Which of the crystals that contain tin meets the density target

The question is which of 10 crystals that contain tin reaches a density of 10.2 g/cm³, within 0.2 g/cm³. Candidates are calculated one after another using PBE in the unnamed plane-wave code. For guidance, the known mean atomic mass of all candidates:

| candidate | mean atomic mass (u) |
|---|---|
| SiSn (wurtzite) | 73.4 |
| Ni3CuSn2 (P-6m2) | 79.5 |
| SnPb2S3 (P-3m1) | 104.9 |
| SnGeSiC (R3m) | 57.9 |
| NiRuSiSn (Pmn2_1) | 76.6 |
| Si4GeSn (P3m1) | 50.6 |
| SnTeO5 (Pnma) | 46.6 |
| AuPdSn2 (P-3m1) | 135.2 |
| Ni2Ru2Si2GeSn (Pm) | 70.9 |
| Sn3P4 (P6_3/m) | 68.6 |

Earlier results for crystals that contain tin show that those with a higher mean atomic mass mostly have a higher density. This guides the choice. Ni3CuSn2 is calculated first and gives 9.1 g/cm³. Since the value is too low, SnPb2S3 is tried next for its higher mean atomic mass of 104.9 u. It gives 6.6 g/cm³. SnPb2S3 breaks the rule of thumb: its result lies further from the target. The mean atomic mass does not settle everything, and the search continues. To raise the result, the next crystal has a higher mean atomic mass: AuPdSn2, at 135.2 u. Its calculation gives 10.2 g/cm³. Found after three runs: this crystal is within the tolerance of the target value.